Adjusting pressure to obtain a given minimum direct gap for HfSn2Pb3O9 (P4/mmm)

At which pressure does the minimum direct gap of HfSn2Pb3O9 (P4/mmm) reach 1.86 eV, within 0.03 eV? Calculations with PBE in SIESTA are used to answer this. Calculations are available at 0, 2.5, 5 and 10 GPa and at no other settings.

A first calculation is made at 0 GPa and returns 1.70 eV. Too low a value from the first run, made at the end of the available range, leaves only one direction open. The next run therefore uses 2.5 GPa and gives 1.87 eV. The target of 1.86 eV is thereby met within the tolerance, after two runs in all. If the runs are interpolated, the setting for exactly 1.86 eV comes out at about 2.35 GPa.